# Finding the biaxial strain in the (110) plane at which CeMo2Si2C (P4/mmm) reaches a target mean nearest-neighbour distance

The question addressed here is which biaxial strain in the (110) plane brings the mean nearest-neighbour distance of CeMo2Si2C (P4/mmm) to 2.2845 Å, to within 0.0009 Å, and it is answered by a series of PBEsol calculations with GPAW. Only the settings 0, +0.5, +1 and +1.5 % are admissible in the runs, which means that the search proceeds over these values alone.

At 0 %, the starting point of the search, the result is 2.2661 Å. As the current result is too low and stretching a crystal usually moves its atoms apart, the search continues on the side this indicates, with +0.5 %. That run gives 2.2717 Å. A linear estimate based on the two latest runs puts the target near +1.64 %. Running at +1.5 %, the nearest available setting, we obtain 2.2840 Å. With this value inside the tolerance, the search is complete after three runs.